## Controlling the film height of NbSn2BiO6 (single layer) with the biaxial strain in its plane

We want to find the biaxial strain in its plane at which the film height of NbSn2BiO6 (single layer) reaches 4.33 Å, within 0.01 Å. To answer this, we run r2SCAN calculations in VASP. Calculations can be run only at the settings 0, +0.8, +1.6 and +3.2 %.

The first run, at 0 %, gives 4.41 Å. Too high at the first, end-of-range setting. That leaves settings on one side only. The next, +0.8 %, gives 4.35 Å. The direction was right, but the target is not yet reached. Going on to +1.6 %, we obtain 4.30 Å. No available setting meets the target of 4.33 Å. It lies between the results for the neighbouring settings +0.8 % and +1.6 %, yet both miss it by more than the tolerance. The best we can offer is +0.8 %, which gives 4.35 Å, and a linear interpolation puts the target at roughly +1.12 %.